To find the share of In replaced by Ga that brings the volume per atom of ScInN2 (P3m1) to 13.77 Å³ (within 0.10 Å³), I ran a series of PBE calculations in Quantum ESPRESSO. Runs are only possible at 0, 33.3, 66.7 and 100 %, so I'll stick to those.

First I tried 33.3 %. That gives 14.44 Å³. That is too high, and one run doesn't tell me which way to go, so I made a second run at 66.7 %. It gives 13.77 Å³. That is within the tolerance, so I stopped there.